We want to find the thickness of a film with (010) faces at which the density of states near the Fermi level of NbWCN (Cm) reaches 0.648 states/eV per atom, within 0.010 states/eV per atom. To answer this, we run LDA calculations in VASP. For this question, results are available only for 4.4, 5.8, 7.3 and 8.7 Å.

Our starting point is 4.4 Å. There the result is 0.819 states/eV per atom. Too high at the first, end-of-range setting. That leaves settings on one side only. The next, 7.3 Å, gives 0.540 states/eV per atom. Since the target falls between the values at 4.4 Å and 7.3 Å, the next run is at 5.8 Å, between these two settings. We obtain 0.650 states/eV per atom. This meets the target: at 5.8 Å the value is 0.650 states/eV per atom, against the target of 0.648 states/eV per atom. The search took three runs.